Screening films with (100) faces for a target work function

Sought is the one among 8 films with (100) faces whose work function equals 4.653 eV within 0.030 eV. Each candidate is calculated in turn with PBE using VASP 6.6.1.

For each candidate, earlier calculations provide the mean nearest-neighbour distance:

| candidate | crystal structure | film | mean nearest-neighbour distance (Å) |
|---|---|---|---|
| Fe2Co(100) | Fmmm | 5.7 Å | 2.3603 |
| TaW(100) | Cmmm | 4.9 Å | 2.6640 |
| CoAuAs2S2(100) | P2_1 | 11.8 Å | 2.3412 |
| FeNi(100) | P4/nmm | 7.5 Å | 2.4107 |
| Al4GaN5(100) | C2/m | 12.6 Å | 1.9395 |
| CoCuSi2(100) | Pmn2_1 | 6.8 Å | 2.2638 |
| WP2(100) | C2/m | 14.9 Å | 2.4157 |
| TiMo3CN(100) | Imm2 | 6.4 Å | 2.0561 |

Among films with (100) faces, a larger mean nearest-neighbour distance has mostly gone with a smaller work function in earlier results, and the search uses this as a guide.

Starting with CoAuAs2S2(100), the calculation gives 4.870 eV.

Too high. Moving to a larger mean nearest-neighbour distance, the next choice is WP2(100) (2.4157 Å), which yields 4.642 eV.

That is close enough to 4.653 eV, so the search stops after two runs.